At which pressure does the density of SnTe (rock salt) reach 7.0 g/cm³, within 0.1 g/cm³? Calculations with SevenNet-l3i5 in SevenNet are used to answer this question. Calculations are available only at the following settings: 0, 1.5, 3 and 6 GPa.

The first run, at 0 GPa, gives 6.2 g/cm³.

It is well established that pressure raises the density. As the current result was too low, the setting 3 GPa was the sensible next choice, and it returned 6.6 g/cm³.

On a linear estimate from the last two runs, the target lies near 6.0 GPa. The nearest setting on offer is 6 GPa, with a result of 7.0 g/cm³.

With this result inside the tolerance, the search is complete after three runs.